We ask at which pressure the band gap of GeC (P6_3/mmc) reaches 0.445 eV, within 0.020 eV, and answer this with rSCAN calculations in VASP 6.6.1. The geometries used throughout were relaxed beforehand with r2SCAN+D3(BJ), a different method from the one used for the properties. Runs are available at 0, 0.5, 1, 1.5 and 2 GPa and at no other settings.

At 1 GPa, the starting point, the result is 0.540 eV. This is too high. We needed a second point to see which direction helps and chose 0.5 GPa, which gives 0.634 eV. The linear estimate based on the last two runs is about 1.51 GPa. Running at 1.5 GPa, the nearest setting on offer, gives 0.435 eV. That result lies within the tolerance, and no further runs were needed. The search took three runs in total.